At which pressure does the volume per atom of InSb (zinc blende) reach 31.5 Å³, within 0.3 Å³? Calculations with PBE in CP2K 2026.2 answer this. The available settings are 0, 2, 4 and 8 GPa. Runs at other settings are not possible.

Run 1 at 4 GPa: 33.7 Å³. So far the value is too high. Given that pressure lowers the volume per atom, 8 GPa is run next and produces 31.6 Å³. This is within the tolerance, so the search ends.